Find the biaxial strain in the (001) plane that brings the volume per atom of Ta2O5 (Cmmm) to 14.475 Å³ within 0.030 Å³. Calculations use revPBE in the unnamed plane-wave code. Calculations can only be run at the following settings: 0, +0.75, +1.5 and +2.25 %.

At 0 % the result is 14.275 Å³.

The current result is too low. Given that stretching a crystal usually gives it more volume, +0.75 % is the sensible next choice, and it yields 14.478 Å³.

That is close enough to the target, so we stop here.

Exactly 14.475 Å³ corresponds, by interpolation, to about +0.739 %.